In this example we want to find the thickness of a film with (111) faces at which the mean nearest-neighbour distance of LiZn (Fd-3m) comes to 2.603 Å, within 0.002 Å. We answer this with calculations using PET-OMat-S in UPET. Only 7.1, 10.7, 14.2 and 17.8 Å are available as settings for the runs, and any answer must be chosen from among them.

To get started, we calculate at 7.1 Å and obtain 2.584 Å. Since the first run sat at the edge of the available settings and its value was too low, all remaining candidates lie on one side. Of these, 14.2 Å comes next, and it gives 2.613 Å. The target is bracketed by the runs at 7.1 Å and 14.2 Å. A run at 10.7 Å, between them, gives 2.603 Å. The result lies within the tolerance, which means the search is finished. Reaching 2.603 Å took three runs.